For CaCd2P2 (P-3m1), the uniaxial stress is to be brought to -0.8 GPa, within 0.2 GPa, by varying the strain along [11-20] under uniaxial stress. Calculations with PBEsol in VASP 6.6.1 supply the values. Calculations are available only at -1.6, -0.8, +0.8 and +1.6 %.

At -1.6 %, the starting point, the result is -1.7 GPa. So far the result is too low. It is known that more stretching needs more tensile stress. The search therefore moves to -0.8 %, which gives -0.9 GPa. This meets the tolerance. The search is complete.